### Matching a desired formation energy among crystals that contain silver

One of 10 crystals that contain silver is wanted with a formation energy of −0.49 eV/atom, within 0.02 eV/atom. Candidates are calculated one at a time with r2SCAN, using VASP.

The mean atomic mass of all candidates is already available and is shown below.

\begin{tabular}{lr}
\hline
candidate & mean atomic mass (u) \\
\hline
AgMo (Cmmm) & 101.91 \\
Cu4AgSn (C2) & 80.13 \\
Ag4Br3Cl (P-43m) & 88.33 \\
Ca2Ag3AuSi2S8 (P2) & 57.09 \\
K2AgAs (Cmcm) & 65.25 \\
Ag3Pd (P-6m2) & 107.51 \\
AgSn (NiAs type) & 113.29 \\
CuAg5As2S8 (C2) & 63.08 \\
In2Ag2TeSe3 (C2) & 101.24 \\
AgAuPb3 (C2) & 185.29 \\
\hline
\end{tabular}

Earlier results for crystals that contain silver offer a useful guide: among them, a higher mean atomic mass mostly goes with a higher formation energy. That pattern shapes the choice of which candidate to try.

The search starts with Ag4Br3Cl, which gives −0.52 eV/atom.

The result falls short, which calls for a crystal with a higher mean atomic mass. The choice falls on In2Ag2TeSe3, at 101.24 u, and the calculation gives −0.49 eV/atom.

This result is close enough to the target of −0.49 eV/atom, which makes this crystal the one sought.